The question here is which of 12 crystals that contain gallium has a minimum direct gap of 0.526 eV, to within 0.100 eV. I calculated the minimum direct gap of the candidates one after another with optB88-vdW, using VASP. For the geometries, I used structures relaxed beforehand with a different method, r2SCAN.

The mean atomic mass of each candidate is already known and is listed in the table below.

| candidate | mean atomic mass (u) |
|---|---|
| Na2GaInS4 (I-4) | 44.8 |
| Sc2AlGaSe6 (Cm) | 66.0 |
| Ga3In2N5 (I-4m2) | 50.9 |
| Sc2AlGaN4 (P3m1) | 30.3 |
| LaGa2BiO6 (I-42m) | 58.3 |
| K2GaInS4 (I-4) | 48.9 |
| Ga5As3P2 (R3m) | 63.5 |
| Sc2AlGaS6 (Cm) | 37.9 |
| Ca2GaAgTe4 (I-42m) | 96.0 |
| LaYGa2O6 (I-42m) | 46.3 |
| GaAlN2 (P3m1) | 31.2 |
| Sc2AlGaO6 (Cm) | 28.3 |

I chose candidates using a trend seen in earlier results for crystals that contain gallium: those with a higher mean atomic mass mostly have a smaller minimum direct gap. The first candidate was GaAlN2, for which I obtained a minimum direct gap of 2.958 eV. Since the result is above the target, the next candidate was Sc2AlGaSe6, with a higher mean atomic mass of 66.0 u. This gave 0.515 eV. This crystal is therefore the one I was looking for.